Calculations with PET-MAD-S 1.6+D3(BJ) in UPET serve to establish the strain along the line at right angles to a shortest lattice vector under uniaxial stress at which ZrSe2 (single layer) attains a maximum zone-centre phonon frequency without LO shift of 257.8 cm⁻¹, within 0.7 cm⁻¹. The available runs are restricted to the settings 0, +1.5, +3 and +6 %.

Starting at +1.5 %, the calculation returns 253.6 cm⁻¹. The result lies below the target. To establish the direction, a second calculation is carried out at +6 %, which yields 243.0 cm⁻¹. A straight line through the last two runs reaches the target at about -0.3 %. The nearest available setting is 0 %, which gives 257.5 cm⁻¹. This lies within the tolerance, and the search is complete after three runs.

The runs described above are listed below in the order in which they were performed.

```
strain (%)  max. phonon at Γ, no LO shift (cm⁻¹)
1.5                                        253.6
6                                          243.0
0                                          257.5
```